Finding the biaxial strain in the (0001) plane that gives YFe2 (P6_3/mmc) the wanted density

The question here is at which biaxial strain in the (0001) plane the density of YFe2 (P6_3/mmc) reaches 7.182 g/cm³, within 0.010 g/cm³. We answer it with PBEsol calculations in GPAW. Runs can only be done at the following settings: 0, +0.75, +1.5 and +2.25 %.

The first run, at 0 %, gives 7.312 g/cm³.
We know that stretching a crystal usually lowers its density. With the current value too high, that points toward +0.75 %, which comes out at 7.249 g/cm³.
Drawing a straight line through the last two results puts the target near +1.55 %. We run the closest setting, +1.5 %, and get 7.184 g/cm³.
That lands within the tolerance, so we are done after three runs.